**A screen of crystals of three elements for a chosen reflectance at 589 nm**

Among 12 crystals of three elements, we look for one whose reflectance at 589 nm comes to 60 %, with a tolerance of 2 %. We compute the reflectance at 589 nm candidate by candidate, using PBEsol in GPAW 26.7.0. The following table shows the band gap of the candidates, which earlier calculations provide.

| candidate | band gap (eV) |
|---|---|
| NbCo2Ag (Pm-3m) | 0.00 |
| FeRuSi4 (P4/mmm) | 0.00 |
| CdWSe4 (Pnc2) | 0.00 |
| MgAs2P2 (P2_1/c) | 0.00 |
| Bi2TeO6 (Cmce) | 1.31 |
| HfGeO3 (cubic perovskite) | 1.42 |
| TiCoGe (P-62m) | 0.00 |
| TaNbRh6 (P4/mmm) | 0.00 |
| AgAuSn8 (C222) | 0.00 |
| ScCuS2 (I-42d) | 1.09 |
| LuYO3 (Pnma) | 4.23 |
| Ag4TeSe5 (I4/m) | 0.00 |

Among crystals of three elements, a larger band gap mostly goes with a lower reflectance at 589 nm, according to earlier results. This guides which candidate I pick next. We begin the search with ScCuS2. Its reflectance at 589 nm comes out as 37 %. This is below the target, so we pick a crystal with a smaller band gap next: NbCo2Ag, with a band gap of 0.00 eV. It gives 62 %. This matches 60 % within the tolerance, so the search ends here after two runs.